For FeP (Pnma) I look for the biaxial strain in the (001) plane that brings the maximum atomic spin moment to 0.43 μB within 0.01 μB. The runs are PBEsol calculations done in VASP. For this question I am restricted to runs at -2, -1, 0, +1 and +2 %.

The run at 0 % comes first and gives 0.38 μB.

The value is below the target. A single run does not tell me the direction, so I try +2 % next and get 0.43 μB. This meets the target of 0.43 μB within the tolerance, so no further run is needed.